## Among crystals that contain caesium, a crystal with the wanted minimum direct gap

This search covers 15 crystals that contain caesium and looks for a minimum direct gap of 1.2 eV within 0.2 eV, using SCAN as implemented in VASP for one candidate after another. We did not relax the structures again here. They come from an earlier relaxation with PBE. The table below lists the mean atomic mass of each candidate, which is already known.

<table>
<tr><th>candidate</th><th>structure</th><th>mean atomic mass (u)</th></tr>
<tr><td>Cs2Au2I3Cl3</td><td>Fmm2</td><td>115</td></tr>
<tr><td>CsCuAuI3</td><td>Ama2</td><td>129</td></tr>
<tr><td>CsGaS2</td><td>C2/c</td><td>67</td></tr>
<tr><td>CsAlO2</td><td>Fd-3m</td><td>48</td></tr>
<tr><td>Cs4NbInBr12</td><td>R-3m</td><td>94</td></tr>
<tr><td>Cs4PdPtF12</td><td>R-3m</td><td>59</td></tr>
<tr><td>Cs2Sn2I3Br3</td><td>Pmmm</td><td>112</td></tr>
<tr><td>CsCl</td><td>rock salt</td><td>84</td></tr>
<tr><td>CsAlTeSe</td><td>Fmmm</td><td>92</td></tr>
<tr><td>CsScHf2O6</td><td>P4/mmm</td><td>63</td></tr>
<tr><td>Cs5SrCaP3</td><td>I-4m2</td><td>89</td></tr>
<tr><td>CsKBr2</td><td>R-3m</td><td>83</td></tr>
<tr><td>CsLaNF</td><td>R3m</td><td>76</td></tr>
<tr><td>Cs2Pb2I3Br3</td><td>Pmmm</td><td>130</td></tr>
<tr><td>CsLiBr2</td><td>P4/nmm</td><td>75</td></tr>
</table>

A useful guide for crystals that contain caesium: in earlier results, a higher mean atomic mass mostly came with a smaller minimum direct gap. We choose candidates with this in mind.

First up is CsAlO2, with a result of 5.0 eV. Above target, so we go to CsAlTeSe, whose mean atomic mass is higher at 92 u. Result: 2.7 eV. The linear estimate says a mean atomic mass of about 121 u. We pick Cs2Au2I3Cl3, whose mean atomic mass of 115 u is the closest available, and obtain 1.3 eV. The result lies within the tolerance, so this crystal is the one we wanted.